At which biaxial strain in the (001) plane does the mean nearest-neighbour distance of Zr6Al2CO (C2/m) reach 2.3592 Å, within 0.0020 Å? To answer this, we ran LDA calculations in CP2K. Keep in mind that results exist only at -1.2, 0, +1.2 and +2.4 %.

Starting at 0 %, we get 2.3707 Å. The value so far is too high. Since stretching a crystal usually moves its atoms apart, the next setting to try is -1.2 %, which gives 2.3580 Å. That is within the tolerance, so the search stops here.